Out of 11 crystals that contain tin, the goal is one with a formation energy of -0.4587 eV/atom, within 0.0300 eV/atom. Candidates are calculated one after another with PBE+D3(BJ) in GPAW. The mean nearest-neighbour distance of every candidate is available from previous calculations, listed below.

| candidate | structure | mean nearest-neighbour distance (Å) |
|---|---|---|
| ZrSnS4 | P-3m1 | 2.566 |
| HfW2SnS8 | Pmm2 | 2.447 |
| ZrSnTe2Se2 | P2/m | 2.787 |
| ZnSn5O6 | Pmm2 | 2.152 |
| RbKSn2O3 | R-3m | 2.333 |
| CdSnS3 | R-3 | 2.535 |
| Pt2SnS6 | P-3m1 | 2.455 |
| HfSnTeSe3 | Cm | 2.721 |
| ReW2SnS8 | P3m1 | 2.446 |
| SnSeS | P1 | 2.624 |
| HgSnSe3 | P3m1 | 2.728 |

Looking at earlier results for crystals that contain tin, the ones with a larger mean nearest-neighbour distance mostly show a higher formation energy, so the mean nearest-neighbour distance serves as a guide in the choice.

I started with ZnSn5O6, which gives -1.2768 eV/atom.

The result is below the target, so I moved to a crystal with a larger mean nearest-neighbour distance, namely CdSnS3 (2.535 Å). That gives -0.5715 eV/atom.

The linear estimate through the last two runs is a mean nearest-neighbour distance near 2.596 Å. The best match left is SnSeS, with 2.624 Å, giving -0.4615 eV/atom.

So this crystal is the one, found after three runs.